### Which biaxial strain in the (001) plane gives Hf3TiO8 (Immm) the wanted minimum direct gap

PBEsol calculations in VASP are used to find the biaxial strain in the (001) plane that gives Hf3TiO8 (Immm) a minimum direct gap of 2.55 eV. A result within 0.01 eV counts as a match. Runs are available only at 0, +0.75, +1.5 and +2.25 %.

The search starts at +1.5 %. The result there is 2.50 eV. Too low. A single run cannot show the direction, so 0 % is tried next. It gives 2.59 eV. A linear estimate from the last two runs puts the target near +0.67 %. The run is made at +0.75 %, the closest available setting. The result is 2.55 eV. That is within the allowed distance from 2.55 eV. The search is complete.